We determine, with MACE-MPA-0 calculations in MACE, the strain along [0001] under uniaxial stress that brings the uniaxial stress of PbTe (NiAs type) to 1.0 GPa within 0.1 GPa. Calculations are available only at -2, -1, +1 and +2 %.

The first run, at −1 %, gives −0.5 GPa.

Given that more stretching needs more tensile stress and that the present value is too low, the next run uses +2 %. Its result is 1.0 GPa.

This meets the target of 1.0 GPa within the tolerance, and no further runs are needed.